**Finding the biaxial strain in its plane that gives WTeSe (single layer) a chosen film height**

This section describes a search for the biaxial strain in its plane that brings the film height of WTeSe (single layer) to 3.48 Å, within a tolerance of 0.01 Å. All runs used rev-vdW-DF2 in CP2K. Runs could be performed only at 0, +1.2, +2.4 and +4.8 %.

A first run at 0 % gives 3.52 Å.

Because the first run was made at an extreme setting and its value came out too high, the search can move in one direction only. With +1.2 %, the result is 3.48 Å. With this, the target of 3.48 Å is met within the tolerance, and the search is finished after two runs.